Biaxial strain in the (001) plane needed for the target mean nearest-neighbour distance of Ga2BAs2P (Imm2)

Using PBEsol in VASP 6.6.1, we search for the biaxial strain in the (001) plane at which the mean nearest-neighbour distance of Ga2BAs2P (Imm2) equals 2.185 Å within 0.001 Å. At present, runs can be done only at 0, +1, +2 and +3 %.

Run 1 at +3 % gives 2.202 Å. It is known that stretching a crystal usually moves its atoms apart. With the value too high, the next setting is +1 %, and it gives 2.185 Å. This is within tolerance of the target, so the search ends.